A survey of crystals of space group I2_12_12_1 for a chosen band gap

The question here is which of 10 crystals of space group I2_12_12_1 has a band gap of 0.7 eV, within 0.1 eV, with the band gap calculated for one candidate at a time at the r2SCAN level in GPAW 26.7.0.

The table below gives the mean atomic mass of each candidate, which is known beforehand.

```
candidate    mean atomic mass (u)
Sr2Au3PdGe4                 116.3
HfSnS4                       70.9
BePbTeC                      89.0
SnSeS                        76.6
CdSnAsP                      84.3
ZnSiAsP                      49.8
AlBAs2                       46.9
GeSeS                        61.2
ZnSnSbAs                     95.2
LaTiNO2                      46.6
```

Earlier results for crystals of space group I2_12_12_1 point to a common trend: where the mean atomic mass is higher, the band gap is mostly smaller. This relation guided the choice of candidates.

Calculated first, SnSeS has a band gap of 2.0 eV.

The value lies above the target, which points to a candidate whose mean atomic mass is higher. For Sr2Au3PdGe4, with 116.3 u, the result is 0.0 eV.

A straight line through the last two results puts the target at a mean atomic mass of about 102.4 u. Of the remaining candidates, ZnSnSbAs comes nearest with 95.2 u, and it gives 0.0 eV.

The value lies below the target, which points to a candidate whose mean atomic mass is lower. For CdSnAsP, with 84.3 u, the result is 0.3 eV.

Taken together, the results obtained so far and the rule that guided the search place the desired crystal at a mean atomic mass between 76.6 u and 84.3 u, yet none of the untried candidates falls within that window. The closest value came from CdSnAsP, at 0.3 eV.